Our aim is to find the biaxial strain in the (0001) plane at which Al3InO6 (R32) has a minimum direct gap of 3.85 eV, within 0.02 eV. To this end we carry out a series of PBEsol calculations in Quantum ESPRESSO. The only settings at which we can run the calculation are -2, -1, 0, +1 and +2 %.

The first run, at +1 %, gives 3.62 eV.

We are below the target and need a second point to see which way to go. At +2 % the calculation gives 3.48 eV.

Fitting a straight line to the last two points, we expect the target at about -0.6 %, so the next run is at -1 %, the nearest available setting. It yields 3.86 eV.

That falls within the tolerance, so no further runs are needed, and the search is complete after three runs.

To summarise the procedure, the table lists every run described so far, in the sequence in which it was performed.

| strain (%) | minimum direct gap (eV) |
|---|---|
| 1 | 3.62 |
| 2 | 3.48 |
| -1 | 3.86 |